The question addressed by these PBE+D3(BJ) calculations in the unnamed code is at which biaxial strain in the (100) plane the volume per atom of ZrHfS4 (P2/m) equals 21.522 Å³, within a tolerance of 0.070 Å³. Only the settings -2, -1, 0, +1 and +2 % were available for the runs.

A first calculation at -1 % returns 21.380 Å³. At this point the result is too low. It is known that stretching a crystal usually gives it more volume. This points the search toward 0 %, where the value is 21.733 Å³. Both neighbouring settings, -1 % and 0 %, miss the tolerance, although the target of 21.522 Å³ lies between their results. The search therefore reports -1 % as the closest, with 21.380 Å³. Interpolating linearly between the two results gives an estimate of about -0.6 %.